Finding the share of Pd replaced by Pt at which the density of PdTe2 (CdI2 type) is 9.7 g/cm³, within 0.1 g/cm³, took several PBEsol calculations in VASP 6.6.1, which I describe below. The settings open to us are 0, 33.3, 66.7 and 100 %, and no other values can be run.

To begin with I tried 33.3 %, which gave 9.0 g/cm³. Since the result was too low and one point alone gives no direction, I added a run at 0 %, which came out at 8.4 g/cm³. A linear estimate from the last two runs gives roughly 72 %, and since 66.7 % is the nearest available setting, I ran that and obtained 9.6 g/cm³. Since this lies within the tolerance, the search was complete after three runs.